Setting the biaxial strain in the (001) plane for a target minimum direct gap in AlAs (zinc blende)

For AlAs (zinc blende), the goal is a minimum direct gap of 1.862 eV, with a tolerance of 0.006 eV. The setting to vary is the biaxial strain in the (001) plane, and each run is a PBE calculation in Quantum ESPRESSO. The available runs cover -3, -2, -1 and 0 % and nothing in between.

We start at -1 % and obtain 1.782 eV. This falls short of the target, but with only one result the direction is unclear. A second run at 0 % gives 1.734 eV. A linear estimate based on the last two runs lands at about -2.7 %, so the next run uses -3 %, the nearest available setting. It gives 1.861 eV. This result falls inside the tolerance, and the search stops here.